This entry seeks the share of Sc replaced by Al at which ScNi (CsCl type) has a maximum zone-centre vibration frequency of 285.57 cm⁻¹. A deviation of 5.00 cm⁻¹ is accepted. The runs use PBEsol in VASP. Each run must use one of the settings 0, 33.3, 66.7 and 100 %.

Run one is at 0 %. It gives 238.98 cm⁻¹. The first setting tried was the outermost one available. The value it produced was too low. Only one direction is left open. The next run uses 33.3 % and returns 282.83 cm⁻¹. This lies within the tolerance, and the search ends.